## Finding the pressure that gives NaCl (rock salt) a chosen lattice parameter a

At what pressure does the lattice parameter a of NaCl (rock salt) come to 5.526 Å, within 0.020 Å? I answered this with PBEsol calculations in GPAW 26.7.0. Because the available runs cover just 0, 2, 4, 6 and 8 GPa, the question can only be answered to the resolution of these settings.

At 0 GPa, the first calculation gives 5.589 Å. It is known that pressure usually shortens the lattice parameters. As the result up to this point was too high, this pointed towards 4 GPa, which gave 5.382 Å. The last two runs, joined by a straight line, point to about 1.2 GPa. At 2 GPa, the closest setting to that, the value is 5.471 Å. No setting gave a result within the tolerance. The target of 5.526 Å lies between the results for 0 GPa and 2 GPa, which are neighbouring settings, but neither is close enough. The nearer of the two is 2 GPa, with 5.471 Å, and a straight line between the two results reaches the target at about 1.1 GPa.